One of 11 crystals that contain nitrogen is wanted with a shear modulus of 46 GPa, within 5 GPa. Candidates are calculated one at a time with PET-MAD-S 1.6, using UPET.

The table below gathers the formation energy of each candidate, taken from earlier calculations.

```
candidate         formation energy (eV/atom)
MgSnN2 (P3m1)                        -0.4079
ScAl2GaN4 (P3m1)                     -1.4130
ScInN2 (P2/m)                        -1.0677
HfTiN2 (C2)                          -1.9415
Zr8SiCN6 (C2/m)                      -1.5032
Y2In5N7 (R-3m)                       -0.5469
Si2PbN4 (Pm)                         -0.2798
ScAl3N4 (Pm-3m)                      -1.5230
HfTi2CN2 (P3m1)                      -1.6950
AlSbPN (R3m)                         -0.0091
ZrHfMo2N4 (P2/m)                     -1.0700
```

The choice is guided by a trend seen in earlier results for crystals that contain nitrogen: those with a higher formation energy mostly have a lower shear modulus.

1. The first candidate is ZrHfMo2N4, and its shear modulus comes out at 169 GPa.
2. Since the value is above the target, the search moves to a crystal with a higher formation energy, namely AlSbPN (-0.0091 eV/atom), which gives 24 GPa.
3. On a linear estimate from the last two results, the target lies at a formation energy near -0.1701 eV/atom. Si2PbN4, with -0.2798 eV/atom, is the closest of the remaining crystals and gives 73 GPa.

After three runs, the search ends without a match. Judging by the results gathered so far and the rule that steered the search, the crystal we are looking for should have its formation energy somewhere between -0.2798 eV/atom and -0.0091 eV/atom, yet none of the candidates still untried falls in that window. The nearest result came from AlSbPN, at 24 GPa.